### Finding a crystal with a chosen density of states near the Fermi level among crystals of space group Cmmm

The aim is to find which of 16 crystals of space group Cmmm has a density of states near the Fermi level of 1.52 states/eV per atom, within 0.05 states/eV per atom. The density of states near the Fermi level is calculated for one candidate at a time with PBE in Quantum ESPRESSO 7.5. Before these calculations, the structures were relaxed with a different method, PBEsol.

The mean atomic mass is already known for each candidate and is listed in the table below.

<table>
<tr><th>candidate</th><th>mean atomic mass (u)</th></tr>
<tr><td>FePt3</td><td>160.3</td></tr>
<tr><td>TaPF</td><td>77.0</td></tr>
<tr><td>NbMn</td><td>73.9</td></tr>
<tr><td>VPF</td><td>33.6</td></tr>
<tr><td>NbPF</td><td>47.6</td></tr>
<tr><td>CoPd</td><td>82.7</td></tr>
<tr><td>Hf4CN3</td><td>96.0</td></tr>
<tr><td>AgRu3</td><td>102.8</td></tr>
<tr><td>MgCuF4</td><td>27.3</td></tr>
<tr><td>YZnNi4</td><td>64.8</td></tr>
<tr><td>NbCrO4</td><td>34.8</td></tr>
<tr><td>TiTa</td><td>114.4</td></tr>
<tr><td>AgIr3</td><td>171.1</td></tr>
<tr><td>TaNbO4</td><td>56.3</td></tr>
<tr><td>NbCrSe4</td><td>76.8</td></tr>
<tr><td>Zr2HfNbN4</td><td>63.7</td></tr>
</table>

Among crystals of space group Cmmm, a higher mean atomic mass has mostly come with a higher density of states near the Fermi level in earlier results. The search used this to decide which candidate to try.

1. We start with TaPF, which gives a density of states near the Fermi level of 0.41 states/eV per atom.
2. Too low, so a crystal with a higher mean atomic mass is tried: AgIr3, at 171.1 u, which gives 1.54 states/eV per atom.

The result matches the target of 1.52 states/eV per atom within the tolerance, so this crystal is the one sought.